### Which pressure gives LiCuS (half-Heusler) the wanted static permittivity

To find the pressure at which LiCuS (half-Heusler) has a static permittivity of 8.52 (within 0.09), I ran PBEsol+U calculations in the unnamed plane-wave code. We can run the calculations at 0, 4, 8 and 12 GPa and at no other setting.

At 0 GPa, the first calculation gives 10.21. The first result, taken at the outermost setting, exceeded the target. The search can only move one way from there, so 4 GPa followed, giving 9.32. The straight line through the two most recent points crosses the target at about 7.6 GPa. Running at 8 GPa, the nearest option, gives 8.80. Linearly, the last two runs point to about 10.2 GPa. The nearest setting is 12 GPa, and the calculation there gives 8.47. That result is within the tolerance of the target, which ends the search.